Question: at which share of N replaced by P does the lattice parameter a of BN (wurtzite) reach 3.02 Å, within 0.03 Å? We answer it with calculations using PBE in the unnamed code. The available settings are 0, 33.3, 66.7, 83.3 and 100 %. There are no runs at any other setting.

At 33.3 %, the result is 2.79 Å. Too low, and one run alone gives no direction. At 0 % the result is 2.55 Å. Draw a straight line through the last two points: it hits the target near 65 %. We take 66.7 %, the closest setting, and get 3.00 Å. That is close enough to 3.02 Å, within the tolerance, so the search ends after three runs.